Task: find the biaxial strain in the (0001) plane at which the density of Li5Sb (R32) reaches 2.292 g/cm³, within 0.005 g/cm³. Calculations use PBE in GPAW. We can run at -0.8, 0, +0.8 and +1.6 % and at no other setting.

We begin at 0 % and get 2.355 g/cm³. It is known that stretching a crystal usually lowers its density. The value is too high, so +0.8 % is the next setting. It gives 2.323 g/cm³. By a straight line through the last two results, the target lies at about +1.58 %. Closest setting: +1.6 %. It gives 2.293 g/cm³. That meets the target of 2.292 g/cm³ within the tolerance. No further runs are needed.